### Strain along [1-100] under uniaxial stress required for a given uniaxial stress of Al2O3 (R-3c)

The question is which strain along [1-100] under uniaxial stress brings the uniaxial stress of Al2O3 (R-3c) to 6.4 GPa, within 0.6 GPa. It is answered by PBEsol calculations carried out with Quantum ESPRESSO. Runs are available at -1.6, -0.8, +0.8 and +1.6 % and at no intermediate or further settings.

The first calculation is done at -1.6 % and gives -6.6 GPa.

The result so far is too low. Since more stretching needs more tensile stress, the next run used +0.8 %, which gave 3.1 GPa.

A linear estimate from the last two results gives about +1.62 %. The closest setting that can be used is +1.6 %, and it gives 6.1 GPa.

This meets the target within the tolerance. The search stops here, with three runs made in total.